For SiGe3 (P3m1), the biaxial strain in the (0001) plane was sought at which the volume per atom equals 21.739 Å³, within 0.050 Å³. The answer was obtained from PBEsol calculations in GPAW. Only -2.25, -1.5, -0.75 and 0 % are available as settings for these runs.

A first run was made at -0.75 % and gave 21.880 Å³. It is known that stretching a crystal usually gives it more volume. With the current value too high, the search was therefore moved to -1.5 %, where 21.611 Å³ was found. The target of 21.739 Å³ could not be met within the tolerance. It falls between the results for -1.5 % and -0.75 %, two neighbouring settings, and of these -1.5 % is closer, with 21.611 Å³. Interpolating linearly between the two results places the target at about -1.14 %.